Looking through crystals that contain oxygen for the right band gap

The task is to find which of 12 crystals that contain oxygen has a band gap of 3.60 eV, within 0.10 eV. We shall calculate the band gap with PBEsol in the unnamed code, taking one candidate after another.

Before we begin, it helps to look at the formation energy of each candidate, known from earlier calculations.

| candidate | structure | formation energy (eV/atom) |
|---|---|---|
| ZrHfO4 | R-3m | -3.49 |
| Ca2Ge3O8 | C2/m | -2.27 |
| Ba2Cu3As2O2 | I4/mmm | -1.08 |
| ZrHfSi2O8 | C222 | -2.96 |
| Sr3V2O8 | R-3m | -2.93 |
| TaPb2BiO6 | I4/m | -1.74 |
| MgVO3 | Cmcm | -2.57 |
| TaNb5O15 | P1 | -2.70 |
| ZrTi2Pb3O9 | Cmmm | -2.40 |
| Ba2Mn2As2O | P6_3/mmc | -1.01 |
| MnZn5Cd2O8 | P3m1 | -1.29 |
| HfTa3O8 | Pmmm | -2.82 |

In earlier results for crystals that contain oxygen, the formation energy and the band gap mostly move in opposite directions, with a higher formation energy going with a smaller band gap. This tells us which candidate to pick.

1. The first candidate is Ca2Ge3O8. Its band gap comes out as 3.15 eV.
2. That is too low, so we pick a crystal with a lower formation energy: ZrTi2Pb3O9, whose formation energy is -2.40 eV/atom. It gives 2.04 eV.
3. For ZrTi2Pb3O9, the result moved away from the target, not towards it. The formation energy clearly does not tell the whole story, so the search goes on. We are below the target, so we go to ZrHfSi2O8, whose formation energy is lower at -2.96 eV/atom. This gives 3.66 eV.

This lies within the tolerance, so we have found our crystal after three runs.